The aim is a transverse strain of 0.49 % for TaNb3AsP3 (Pmm2), within 0.05 %, by changing the strain along [100] under uniaxial stress. Each setting was calculated with PBEsol, using GPAW 26.7.0. Since the calculations can only be done at -1.5, -0.75, +0.75 and +1.5 %, the question really comes down to which of these settings gets closest.

The first run, at +1.5 %, gives -0.46 %. The current result is too low, and a crystal that is stretched in one direction usually shrinks across it. Putting those two together, the next setting to try was +0.75 %. It gave -0.23 %.

From the last two runs, a linear estimate gives about -1.60 %. Taking the nearest available setting, -1.5 %, the result is 0.50 %. This result is within the tolerance, which ends the search.